# Finding a crystal with a set substitution energy among tungsten-doped crystals that contain carbon

Among 17 tungsten-doped crystals that contain carbon, one with a substitution energy of 1.96 eV is sought. The tolerance is 0.09 eV. Candidates are calculated one after another with MACE-MPA-0 in MACE. The table shows the distance to the site's neighbours for each candidate. These values were obtained in earlier calculations.

```
candidate	crystal structure	defect	mean distance to neighbours (Å)
NbMoCN	P3m1	W-doped, cell of 36 atoms	2.223
Zr4MoC5	R-3m	W-doped, cell of 30 atoms	2.257
Hf2Mo2C3	R3m	W-doped, cell of 28 atoms	2.128
HfTaNbC3	I4mm	W-doped, cell of 30 atoms	2.238
TaNb3C3	R3m	W-doped, cell of 28 atoms	2.120
Cr23C6	Fm-3m	W-doped, cell of 29 atoms	2.581
Ti2NbAlC2	P3m1	W-doped, cell of 48 atoms	2.213
Ti5CN4	I4/m	W-doped, cell of 30 atoms	2.145
TiTaC2	R-3m	W-doped, cell of 28 atoms	2.194
Ta2GaC	P6_3/mmc	W-doped, cell of 32 atoms	2.163
ZrNbC2	R-3m	W-doped, cell of 28 atoms	2.227
TaVC2	R-3m	W-doped, cell of 28 atoms	2.186
MoC	WC type	W-doped, cell of 36 atoms	2.186
Ti2CN	P4/mmm	W-doped, cell of 32 atoms	2.144
TaNbC2	P-6m2	W-doped, cell of 32 atoms	2.121
GaMo2C	P6_3/mmc	W-doped, cell of 32 atoms	2.104
Hf3C2N	I4/mmm	W-doped, cell of 30 atoms	2.265
```

Among tungsten-doped crystals that contain carbon, a larger distance to the site's neighbours mostly goes with a higher substitution energy. The search uses this to pick candidates.

Candidate 1 is W-doped TaNbC2, with a substitution energy of 0.82 eV.

This result is too low. A crystal with a larger distance to the site's neighbours is therefore next. This is W-doped Hf3C2N, with a distance to the site's neighbours of 2.265 Å. It gives 3.36 eV.

Too high a value calls for a smaller distance to the site's neighbours. The next candidate is W-doped Hf2Mo2C3, at 2.128 Å. The result is 0.12 eV.

A linear estimate gives about 2.206 Å for the distance to the site's neighbours. Among the remaining crystals, W-doped Ti2NbAlC2 at 2.213 Å is nearest. It gives 1.07 eV.

A straight line through the last two results puts the target at a distance to the site's neighbours of about 2.293 Å. Among the remaining candidates, W-doped Zr4MoC5 comes nearest, at 2.257 Å. It gives 1.93 eV.

This value is close enough to the target. No further crystal is checked.